Search among crystals that contain magnesium for a target effective electron mass

One candidate at a time, the effective electron mass of 8 crystals that contain magnesium is calculated with PBEsol in VASP until one comes to 0.35 mₑ, within 0.01 mₑ.

The band gap of each candidate is known from previous calculations:

```
candidate,structure,band gap (eV)
MgSiO3,R32,5.020
Mg2Pt3O8,R-3m,1.698
Mg4Hg2SeS5,P3m1,0.385
Mg2Cd2TeSe3,C2,1.361
Mg3ScAl3In2O12,Cm,2.997
Mg3Zn6Cd3Se11S,P31m,0.902
Mg5TeS4,I-4m2,1.586
MgCd3Te2SeS,Pmm2,0.743
```

Among crystals that contain magnesium, a larger band gap mostly goes with a larger effective electron mass, according to earlier results. The search uses this. For Mg2Cd2TeSe3, the first candidate, the effective electron mass comes out as 0.13 mₑ. Too low. The next choice is Mg3ScAl3In2O12, whose band gap is larger at 2.997 eV. It yields 0.35 mₑ. This is the crystal that was looked for, after two runs.